The aim is to find the volume per atom at which the band gap of LiF (zinc blende) reaches 8.47 eV, to within 0.01 eV. The band gap is calculated with r2SCAN in VASP. Calculations are available only at the following settings: 9.864, 10.16, 10.394 and 10.456 Å³.

A first calculation at 9.864 Å³ gives 8.76 eV. The search proceeds to 10.16 Å³ and obtains 8.59 eV. This follows from the first run, made at the edge of the range, having returned too high a value, which left only one side to explore. A straight line through the last two runs reaches the target at about 10.369 Å³. The nearest available setting is 10.394 Å³, which gives 8.47 eV. The run at 10.394 Å³ gives 8.47 eV, which lies within the tolerance. The search ends here, after three runs.